The question is which of 8 crystals that contain cobalt has a density of states near the Fermi level of 0.75 states/eV per atom to within 0.01 states/eV per atom. The density of states near the Fermi level is obtained candidate by candidate from r2SCAN+SOC calculations in the unnamed plane-wave code. For each candidate, the mean atomic mass is known in advance, as the following table shows.

```
candidate          mean atomic mass (u)
Ta2Al3Co (R-3m)                   83.63
Co2Sn3Pb (Fmm2)                  113.53
AlCo (CsCl type)                  42.96
CoPtO2 (R-3m)                     71.50
GaCo (CsCl type)                  64.33
CoSi (Pnma)                       43.51
CoNiSi2 (Pmc2_1)                  43.45
ZrTaCo4Si4 (Cmmm)                 62.02
```

To decide which candidate to try, we rely on earlier results for crystals that contain cobalt, in which those with a higher mean atomic mass mostly also have a higher density of states near the Fermi level.

For the first candidate, CoSi, the calculation gives 0.48 states/eV per atom. The result is too low, so we pick Ta2Al3Co, which has a higher mean atomic mass of 83.63 u. Its calculation gives 0.75 states/eV per atom. We have therefore found the crystal in question and can stop here.